**Target band gap of InBN2 (P-4m2): search over biaxial strain in the (001) plane**

Sought: the biaxial strain in the (001) plane that gives InBN2 (P-4m2) a band gap of 0.806 eV, within 0.006 eV. All runs were made with PBEsol in SIESTA. No settings other than -3, -2, -1 and 0 % were considered in the calculations.

First, a run at 0 % is performed, giving 0.918 eV. A value that was too high was obtained in the first run, which used one of the two extreme settings. The remaining candidates all lay on one side, and −2 % was taken next. The result was 0.850 eV. By a linear estimate from the last two runs, the target lies at about −3.3 %. The run is made at the nearest available setting, −3 %, and gives 0.804 eV. The deviation from the target is within the tolerance. The search was therefore closed.

In the table below, the runs described above are given in chronological order.

```
strain (%)  band gap (eV)
0                   0.918
−2                  0.850
−3                  0.804
```